Here we search for the pressure that gives Co3PtSi2Ge2 (Pm) a lattice parameter c of 5.921 Å, within 0.005 Å, using r2SCAN in VASP 6.6.1. Only the settings 0, 3, 6 and 12 GPa are available for runs.

We start at 0 GPa and get 6.025 Å.

The value is too high. Since pressure usually shortens the lattice parameters, the next setting to try is 6 GPa, which gives 5.969 Å.

A straight line through the last two runs reaches the target at about 11.1 GPa. The nearest available setting is 12 GPa, which gives 5.920 Å.

This is within the tolerance, so the search stops here.